The goal is a band gap of 2.17 eV, within 0.10 eV. The candidates are 11 crystals that contain nitrogen. We calculate them one after the other with G0W0@PBE, using VASP. Before these calculations, the structures were relaxed with a different method, PBE.

Each candidate has a known mean atomic mass. You find it in the following table.

| candidate | structure | mean atomic mass (u) |
|---|---|---|
| SrZnNF | P4/nmm | 46.5 |
| ScNbN2O | Cmmm | 36.4 |
| Al2GaBN4 | P3m1 | 23.8 |
| AlGa2N3 | P3m1 | 34.7 |
| YSc2GaN4 | P4/mmm | 38.1 |
| Ca2HN | P-3m1 | 23.8 |
| Al2BN3 | P3m1 | 17.8 |
| AlB2N3 | Cmc2_1 | 15.1 |
| ScGa3N4 | P-6m2 | 38.8 |
| Sc2GaInN4 | P-42m | 41.3 |
| GaAlN2 | Pmc2_1 | 31.2 |

This rule holds for crystals that contain nitrogen in earlier results: if the mean atomic mass is higher, the band gap is mostly smaller. It guides the search.

The search begins with YSc2GaN4, which gives 0.95 eV. The result is too low. Next comes a crystal with a lower mean atomic mass. We take GaAlN2 (31.2 u) and get 4.13 eV. From the last two points, a straight line suggests a mean atomic mass near 35.5 u. We take AlGa2N3, which has 34.7 u. The result is 3.38 eV. This is too high. So we pick a crystal with a higher mean atomic mass: ScNbN2O, with 36.4 u. It gives 2.13 eV. This value is close enough to 2.17 eV. We have found our crystal.